Finding the share of As replaced by Sb that gives GaIn4As5 (Imm2) a target volume per atom

At which share of As replaced by Sb does the volume per atom of GaIn4As5 (Imm2) reach 31.2 Å³, within 0.3 Å³? You answer this with SevenNet-0 calculations in SevenNet 0.13.0. Only the settings 0, 40, 60, 80 and 100 % are available for runs.

You start at 80 % and obtain 33.7 Å³.

This lies too high. To learn which way the value moves, a second run at 40 % follows, giving 31.0 Å³.

That meets the target within the tolerance. The search ends here, after two runs.